Finding the biaxial strain in the (110) plane that gives AlRu (CsCl type) a target strain normal to the plane

To find the biaxial strain in the (110) plane that brings the strain normal to the plane of AlRu (CsCl type) to −0.82 % (within 0.10 %), I ran a series of HISS+SOC calculations in the unnamed code. Runs are only possible at -1.6, -0.8, +0.8 and +1.6 %, so I'll stick to those.

My first run was at −1.6 %, which gives 1.16 %.
The current value is too high. I went to −0.8 % because a crystal that is stretched in a plane usually gets thinner across it, and that run returned 0.58 %.
Linearly, the last two runs point to about +1.13 %. I used +0.8 %, the nearest available setting, which comes out at −0.57 %.
That moves toward the target but falls short, so I pushed on to +1.6 %. The result is −1.16 %.
Neither +0.8 % nor +1.6 % is within the tolerance, although −0.82 % lies between their results and there is no setting in between. +0.8 % is the closest, giving −0.57 %. Linear interpolation gives about +1.14 % for the target.